## Finding the share of S replaced by Te that gives MoSeS (single layer) a chosen band gap

The question is at which share of S replaced by Te the band gap of MoSeS (single layer) reaches 1.83 eV, within 0.02 eV. Calculations with GLLB-SC in GPAW are used to answer it. The atomic positions and cell shapes had been optimised with r2SCAN in advance. No settings other than 0, 25, 50, 75 and 100 % can be run.

A first run at 0 % gives 2.07 eV. The opening run, at an outermost setting, returned a value above the target. All remaining candidates lie on one side of it. The search continues with 25 %, which gives 1.96 eV.

Drawing a straight line through the two latest points places the target near 55 %. The run is made at 50 %, the nearest available setting, and gives 1.87 eV. The value moved toward the target but did not reach it. A run further along, at 75 %, gives 1.78 eV. The settings 50 % and 75 % are neighbours, and their results enclose the target of 1.83 eV. Both fall outside the tolerance. Of the two, 50 % is closer, with 1.87 eV. The target would be reached at about 61 % on a straight line between them.